We want to find, among 10 crystals of space group P4/nmm, a crystal with a linear thermal expansion coefficient at 300 K of 22.7 ×10⁻⁶/K, allowing 0.6 ×10⁻⁶/K either way. The linear thermal expansion coefficient at 300 K is calculated for one candidate after another with PBEsol in VASP. Earlier calculations give the Debye temperature for every candidate, as shown in the following table.

| candidate | elastic Debye temperature (K) |
|---|---|
| HfGeTe | 310 |
| KCdBi | 138 |
| Mg2Ge | 367 |
| KMgSb | 226 |
| TaSiBi | 322 |
| SrHBr | 272 |
| KCdAs | 213 |
| ZrSiS | 562 |
| KCdP | 249 |
| KCdSb | 173 |

Earlier results for crystals of space group P4/nmm show that those with a higher Debye temperature mostly have a smaller linear thermal expansion coefficient at 300 K. We can use this to guide our choice.

1. The first candidate is KCdBi, and its linear thermal expansion coefficient at 300 K comes out as 26.4 ×10⁻⁶/K.
2. We are above the target, so we go to KCdAs, whose Debye temperature of 213 K is higher. This gives 22.4 ×10⁻⁶/K.

We are now close enough to the target of 22.7 ×10⁻⁶/K, and this crystal is the one we wanted.